The question is at which biaxial strain in the (001) plane the net spin moment per atom of TiCrCo4 (F-43m) reaches 1.267 μB, within 0.006 μB. I approached it with PW91 calculations in SIESTA. These values refer to structures relaxed beforehand with PBE. No settings other than -2.25, -1.5, -0.75 and 0 % can be used for the runs.

At 0 %, the calculation gives 1.344 μB.

An extreme setting was used first, and the value it produced is too high. The remaining options are all on one side, so the next run is at -1.5 %, with the result 1.264 μB. The target is met at -1.5 %, where the calculation gives 1.264 μB. In total, two runs were made.